### Searching crystals that contain silicon for a target effective hole mass

Which of 11 crystals that contain silicon has an effective hole mass of 0.509 mₑ, to within 0.070 mₑ? Calculations with PBEsol in VASP, one candidate at a time, answer this. Earlier calculations provide the minimum direct gap for every candidate, shown here.

```
candidate          minimum direct gap (eV)
Si3Ge (Pmm2)                           0.5
SiGeSn2O8 (P3)                         2.7
ScInSiGeO7 (P1)                        3.3
SiGeSn2O8 (C2/m)                       1.4
SiSnSe4 (C2)                           1.0
Si2PbC3 (P6_3mc)                       1.1
LiCdAgSiSe4 (I-4)                      1.2
Na2Si2Se5 (Cmcm)                       2.5
SiGeO4 (P312)                          4.3
TiSi3O8 (P-43m)                        2.7
InSiCN (P3m1)                          1.6
```

Earlier results for crystals that contain silicon show that those with a larger minimum direct gap mostly have a larger effective hole mass, which guides the choice. We start with SiGeO4, which gives 2.093 mₑ. Since the value is too high, a crystal with a smaller minimum direct gap comes next. That is Na2Si2Se5, at 2.5 eV, and it yields 0.901 mₑ. From a straight line through the last two results, the minimum direct gap we want is about 1.9 eV. The nearest remaining candidate is InSiCN (1.6 eV), giving 0.530 mₑ. This crystal is the one sought, which ends the search after three runs.